Calculations with PBE in VASP were used to find the share of Ga replaced by Al at which the density of Ga3In3AsP5 (Cm) came to 3.88 g/cm³, to within 0.02 g/cm³. Runs were available for 0, 33.3, 66.7, 83.3 and 100 %, and only for these.

At 0 %, the starting point, the result was 4.52 g/cm³.

The value from the first run was too high. That run had used an extreme setting, so all remaining settings lay on one side of it, and 33.3 % came next, giving 4.28 g/cm³.

The straight line through the last two points crossed the target at about 89 %. At 83.3 %, the nearest setting, the result was 3.92 g/cm³.

The last step went the right way but not far enough, so 100 %, further on, was run next. It gave 3.80 g/cm³.

The closest result was 3.92 g/cm³, obtained with 83.3 %. No setting fell within the tolerance: the neighbouring settings 83.3 % and 100 % gave results on either side of 3.88 g/cm³, and a straight line between them reached it at about 89 %.

All runs are collected in the table below, in the sequence in which they were performed.

```
share replaced (%)  density (g/cm³)
0                              4.52
33.3                           4.28
83.3                           3.92
100                            3.80
```